Target: a maximum instantaneous d-shell moment of 1.61 μB within 0.10 μB, among 10 crystals that contain sulfur. Each candidate is calculated in turn with PBEsol+DMFT in w2dynamics. Prior structure relaxation: PBEsol. DMFT describes the paramagnet at 600 K. The maximum lasting d-shell moment of the candidates, from earlier calculations:

| candidate | max. lasting moment of a d shell (μB) |
|---|---|
| FeRh2S4 (C2/m) | 0.835 |
| CuS (zinc blende) | 0.030 |
| Zr2HfNbS8 (C222) | 0.298 |
| MnS (wurtzite) | 4.457 |
| BaNiS3 (P6_3/mmc) | 0.047 |
| HgPdS2 (P3m1) | 0.059 |
| Ti3MnS6 (R-3) | 3.342 |
| CsNbS3 (Amm2) | 0.055 |
| Zn3CuS4 (P-43m) | 0.050 |
| FeCu3S4 (P-43m) | 2.180 |

In earlier results for crystals that contain sulfur, maximum lasting d-shell moments and maximum instantaneous d-shell moments mostly rise together: a larger maximum lasting d-shell moment usually means a larger maximum instantaneous d-shell moment. This guides the choice.

CuS first. Its maximum instantaneous d-shell moment comes out as 0.56 μB. Since the target is undershot, the next candidate is FeRh2S4, whose maximum lasting d-shell moment is larger at 0.835 μB, and it returns 1.75 μB. The last two results, joined linearly, point to a maximum lasting d-shell moment of about 0.740 μB. Of those left, Zr2HfNbS8 is closest (0.298 μB). Result 1.68 μB. This crystal is the one looked for, and the search ends here.